Setting the biaxial strain in the (001) plane to obtain a target density for Ni4SiGe3 (Pm)

Our question concerns Ni4SiGe3 (Pm): what biaxial strain in the (001) plane brings its density to 7.28 g/cm³, give or take 0.01 g/cm³? To find out, we run PBE calculations in the unnamed code. You are limited to the settings 0, +1, +2 and +3 %, and no runs can be made at values in between.

The first calculation, at 0 %, yields 7.47 g/cm³. Since the value is too high and stretching a crystal usually lowers its density, there is no need to test settings on the other side. The next run, at +1 %, produces 7.40 g/cm³.

Fitting a straight line through the last two runs, we expect the target at about +2.7 %, so the next run is at +3 %, the nearest possible setting. It gives 7.29 g/cm³. The result is within the accepted tolerance, so we can stop.

The runs discussed so far are summarised below, in the sequence in which they were performed.

| strain (%) | density (g/cm³) |
|---|---|
| 0 | 7.47 |
| 1 | 7.40 |
| 3 | 7.29 |